The question here is which of 11 crystals that contain oxygen has an isotopically pure lattice thermal conductivity at 300 K of 33.8 W/(m K), within 1.0 W/(m K). The isotopically pure lattice thermal conductivity at 300 K is calculated with r2SCAN in the unnamed plane-wave code, one candidate at a time.

The mean atomic mass of each candidate is already known and is listed below.

```
candidate	mean atomic mass (u)
Si3GeO8 (C2/m)	23.74
CaTi2PbO6 (Pmm2)	43.90
LuTaO4 (C2/c)	69.99
MgZn4O5 (I-4m2)	36.58
Hf3GeO8 (Pmmm)	61.34
SiGeO4 (Pmmm)	27.45
GaInCdO4 (Imma)	51.56
LaTaO4 (C2/c)	63.98
Ba2ScTaO6 (Fm-3m)	59.66
Sr6TiO8 (Fm-3m)	46.77
Ga2O3 (C2/m)	37.49
```

The choice is guided by what earlier results show for crystals that contain oxygen: where the mean atomic mass is higher, the isotopically pure lattice thermal conductivity at 300 K is mostly lower. The first candidate is LaTaO4, whose isotopically pure lattice thermal conductivity at 300 K comes out at 3.8 W/(m K). Too low. Moving to a lower mean atomic mass, the search takes Ga2O3, at 37.49 u, which returns 17.7 W/(m K). The value lies below the target. The next candidate, Si3GeO8, has a lower mean atomic mass of 23.74 u and yields 45.4 W/(m K). Drawing a straight line through the last two results, we expect the target near a mean atomic mass of 29.50 u. SiGeO4, with 27.45 u, is the nearest remaining candidate and gives 39.1 W/(m K). Since the result exceeds the target, the next choice is MgZn4O5, whose mean atomic mass of 36.58 u is higher. It yields 34.2 W/(m K). So this is the crystal that was looked for, and no further candidates need to be checked.